## Locating a crystal of a given Debye temperature among crystals that contain bismuth

Among 13 crystals that contain bismuth, we look for a Debye temperature of 191 K, within 10 K, and run LDA in SIESTA on one candidate at a time. Each candidate already has a calculated mean nearest-neighbour distance, shown in the table.

\begin{tabular}{lrr}
\hline
candidate & structure & mean nearest-neighbour distance (Å) \\
\hline
InBi & zinc blende & 2.890 \\
NaBiO3 & R3c & 2.138 \\
YPdBi & half-Heusler & 2.850 \\
LiBiO3 & R-3c & 1.933 \\
Bi3Sb5 & R3m & 2.956 \\
In2BiP & P-4m2 & 2.661 \\
BaMg2Bi2 & P-3m1 & 3.049 \\
In2BiSb & P-4m2 & 2.836 \\
YNiBi & half-Heusler & 2.743 \\
Ba2BiAsO6 & Fm-3m & 2.125 \\
GaInBiAs & R3m & 2.564 \\
YPtBi & half-Heusler & 2.864 \\
BiO2 & C2/c & 2.144 \\
\hline
\end{tabular}

The search draws on earlier results for crystals that contain bismuth, in which the Debye temperature is mostly lower where the mean nearest-neighbour distance is larger.

The search starts with In2BiSb and yields 168 K. Too low. The next candidate, In2BiP, has a smaller mean nearest-neighbour distance (2.661 Å) and yields 188 K. That matches the target of 191 K, and the search stops after two runs.